This search concerns 14 crystals of space group Pmm2, of which one with a formation energy within 0.10 eV/atom of -3.33 eV/atom is to be found. Each candidate is evaluated separately in the unnamed plane-wave code with PBEsol.

Values of mean nearest-neighbour distance from earlier calculations are given for all candidates in the following table.

\begin{tabular}{lr}
\hline
candidate & mean nearest-neighbour distance (Å) \\
\hline
Zn3CdAg3Sn & 2.73 \\
Ba2ZrTiO6 & 2.13 \\
CuAu3 & 2.76 \\
Hf3TiO8 & 1.99 \\
SrCaPI & 2.86 \\
NiPtMo2 & 2.66 \\
Zn6Te2SeS3 & 2.41 \\
WMoSiN & 2.25 \\
HfSnPb2O6 & 2.13 \\
Sr2NbInS6 & 2.51 \\
Zr3Cd2Ag3 & 2.90 \\
CuAgSn2 & 2.73 \\
CoAu2Pd3Sn2 & 2.78 \\
Al3SbAsP & 2.44 \\
\hline
\end{tabular}

The choice of candidates is guided by earlier results for crystals of space group Pmm2, in which a larger mean nearest-neighbour distance mostly goes with a higher formation energy. A first calculation for WMoSiN gave a formation energy of -0.23 eV/atom. As the last result is too high, Hf3TiO8, with a smaller mean nearest-neighbour distance (1.99 Å), was calculated next and gave -3.37 eV/atom. The result lies within the tolerance, and the crystal is taken as the one that was looked for.